Among 11 crystals that contain aluminium, the workflow seeks one with a volume per atom within 0.7 Å³ of 11.0 Å³, calculating the volume per atom with MACE-MPA-0+D3(BJ) in MACE 0.3.16 for one candidate at a time. Known mean atomic mass for all candidates:

| candidate | structure | mean atomic mass (u) |
|---|---|---|
| Al3GaSbAs3 | R3m | 62.15 |
| AlCd2AgTe4 | I-42m | 108.76 |
| Al3In3Sb3As2P | Cm | 80.96 |
| AlGaO3 | R3 | 28.94 |
| AlGa6InN8 | Cm | 42.01 |
| Al6GaP7 | Cm | 32.03 |
| Al2GaInN4 | P-4m2 | 36.82 |
| ScAl2InSe6 | Cm | 68.76 |
| AlGaAsP | Pmm2 | 50.65 |
| Al2AsP | P-4m2 | 39.96 |
| AlBiO3 | R32 | 56.79 |

For crystals that contain aluminium, the volume per atom is mostly larger where the mean atomic mass is higher, according to earlier results. The next candidate is chosen on this basis.

1. Al3GaSbAs3 comes first and gives 24.1 Å³.
2. Too high. A candidate with a lower mean atomic mass is next, Al6GaP7 (32.03 u), which gives 20.2 Å³.
3. Next, with a lower mean atomic mass: AlGaO3 (28.94 u), giving 9.2 Å³.

After three runs, the search stops with no crystal found. The results and the guiding rule place the required mean atomic mass between 28.94 u and 32.03 u. None of the remaining candidates lies there, and the nearest value obtained is 9.2 Å³, for AlGaO3.